For GePb3C2 (P3m1), we search for the pressure that brings the lattice parameter a to 3.671 Å, accepting any result within 0.004 Å. All runs use PET-OMAD-S in UPET 0.3.1. Runs are available at 0, 1, 2 and 3 GPa and at no other settings.

Starting at 1 GPa, we get a result of 3.700 Å.

The value obtained so far is too high. Since pressure usually shortens the lattice parameters, the next run uses 3 GPa, which gives 3.658 Å.

A straight line through the last two runs reaches the target at about 2.4 GPa. The nearest available setting is 2 GPa, which gives 3.679 Å.

Since 2 GPa and 3 GPa are neighbours among the available settings and the target of 3.671 Å lies between their results, there is nothing further to try. Neither result is within the tolerance. The nearer one belongs to 2 GPa, at 3.679 Å. Interpolating linearly between them, the target would be met at roughly 2.4 GPa.